Which of 13 crystals that contain gallium has a density of 5.35 g/cm³, within 0.20 g/cm³? The density is calculated for one candidate at a time with PBEsol in the unnamed plane-wave code. Each candidate's mean atomic mass, known in advance, is given below.

| candidate | structure | mean atomic mass (u) |
|---|---|---|
| Ga2Cu2Se3S | C2 | 66.9 |
| ZnGaAu | P-62m | 110.7 |
| AlGaIn2AsP3 | P1 | 61.8 |
| GaSb | zinc blende | 95.7 |
| Ga2AsN | F-43m | 57.1 |
| GaGe2Sb3Te4Se4 | Cm | 100.5 |
| GaIn3As2P2 | P-4m2 | 78.2 |
| Al3GaS4 | I-42m | 34.9 |
| Sc4GaPt3 | R-3m | 104.3 |
| Sc3GaN4 | Fmmm | 32.6 |
| GaIn6Sb7 | R3m | 115.1 |
| AlGaAsP | P3m1 | 50.7 |
| Ga2InAs3 | Imm2 | 79.8 |

Candidates are selected according to a trend among crystals that contain gallium: earlier results show that a higher mean atomic mass mostly goes with a higher density.

Starting with Sc4GaPt3, the result is 9.85 g/cm³. Too high, so the search turns to a lower mean atomic mass, choosing AlGaAsP (50.7 u), which gives 3.92 g/cm³. A straight line through the last two results puts the target at a mean atomic mass of about 63.6 u. Of those left, AlGaIn2AsP3 comes nearest (61.8 u) and gives 4.39 g/cm³. From the last two results, a linear estimate gives a mean atomic mass of about 84.5 u. The closest candidate left is Ga2InAs3 (79.8 u), which gives 5.44 g/cm³. This meets the target of 5.35 g/cm³ within the tolerance, so the crystal is the one looked for.